**Screening of crystals of space group I-4m2 for a target elastic constant C33**

To identify a crystal with an elastic constant C33 of 446.97 GPa (tolerance 20.00 GPa) among 12 crystals of space group I-4m2, MACE-MPA-0 calculations were run in MACE for one candidate at a time.

For each candidate, the mean nearest-neighbour distance was already available from earlier calculations and is listed here.

```
candidate   mean nearest-neighbour distance (Å)
LaNbSiGeO8                                 1.81
TiNbSiGeO8                                 1.77
LaGdSi4                                    2.61
Zn4CdS5                                    2.38
ScBS3                                      2.20
ZrGeO4                                     1.95
Ga3Sb2P                                    2.55
Pd3Pt3Sb2                                  2.82
AlGa2Bi3                                   2.77
CdHgTeSe                                   2.76
NbAl2Ni                                    2.67
ZrNbSi2O8                                  1.73
```

Candidates were selected using the trend found earlier for crystals of space group I-4m2: a larger mean nearest-neighbour distance mostly came with a lower elastic constant C33.

1. Starting with NbAl2Ni, we obtained 190.82 GPa.
2. The next candidate, ZrGeO4, was chosen for its smaller mean nearest-neighbour distance of 1.95 Å, because the previous value was too low. It gave 229.01 GPa.
3. As the last result was too low, the search moved to a smaller mean nearest-neighbour distance and took ZrNbSi2O8 (1.73 Å), giving 436.18 GPa.

This crystal was therefore the one sought, and the search ended.